For Sr2MgCd3Bi2Sb2 (Cm), we look for the biaxial strain in the (001) plane that brings the volume per atom to 32.551 Å³, allowing a tolerance of 0.050 Å³. Each run is a calculation with MACE-MPA-0 in MACE. It is worth stating the constraint explicitly: the only settings available for runs are -1.6, -0.8, 0, +0.8 and +1.6 %.

The first run, at 0 %, gives 32.074 Å³.

The value so far is too low. Since stretching a crystal usually gives it more volume, the next setting should lie on the side this indicates, and so we take +1.6 %, which gives 32.556 Å³.

This result is within the tolerance, so the search is finished.

Interpolated between the runs, the exact value of 32.551 Å³ would lie near +1.583 %.